A Debye temperature of 405.18 K, within 8.00 K, is sought among 11 crystals that contain chlorine. Candidates are calculated one after another with PBE in GPAW 26.7.0. For all candidates, the mean atomic mass is known in advance. The values are as follows.

\begin{tabular}{lrr}
\hline
candidate & structure & mean atomic mass (u) \\
\hline
Na2Li4CdCl8 & I4/mmm & 31 \\
BaSrCl4 & Pmmn & 61 \\
CaCl2 & fluorite & 37 \\
LiCl & rock salt & 21 \\
KCl & rock salt & 37 \\
Tl3Br2Cl & P-6m2 & 135 \\
ZnCl2 & I-42d & 45 \\
SrCl2 & fluorite & 53 \\
CsKSnCl6 & F-43m & 56 \\
Cs2TaCl6 & Fm-3m & 73 \\
NaCl & rock salt & 29 \\
\hline
\end{tabular}

Earlier results for crystals that contain chlorine show that those with a higher mean atomic mass mostly have a lower Debye temperature. This trend guided the choice of candidates. The search begins with ZnCl2, which gives 152.20 K. This is too low. A crystal with a lower mean atomic mass is next. This is LiCl, with a mean atomic mass of 21 u. It gives 410.12 K. The crystal meets the condition. The search took two runs.